With SCAN in VASP, 8 crystals that contain selenium are calculated one at a time until a minimum direct gap within 0.100 eV of 1.208 eV is found. Before these calculations, all structures were relaxed with PBEsol.

Below is the known mean atomic mass of every candidate.

| candidate | mean atomic mass (u) |
|---|---|
| CdPb2Se2S (Immm) | 119.47 |
| Zn3Hg2SeS4 (Imm2) | 80.45 |
| GeSnTeSe (R3m) | 99.48 |
| Mg7Se2S5 (I-4m2) | 34.88 |
| MgZnCd2Se4 (P222_1) | 78.80 |
| LiAgP2Se6 (C2) | 65.06 |
| Li2H2SeO5 (P2_1) | 17.49 |
| Bi2SeO2 (I4/mmm) | 105.79 |

For crystals that contain selenium, previous results show that the minimum direct gap is mostly smaller where the mean atomic mass is higher. The next candidate is chosen with this in mind.

The search starts with Bi2SeO2, which gives 1.751 eV. Since the value lies above the target, CdPb2Se2S is chosen for its higher mean atomic mass of 119.47 u. Its result is 1.179 eV. That identifies the crystal in question, and the search stops here.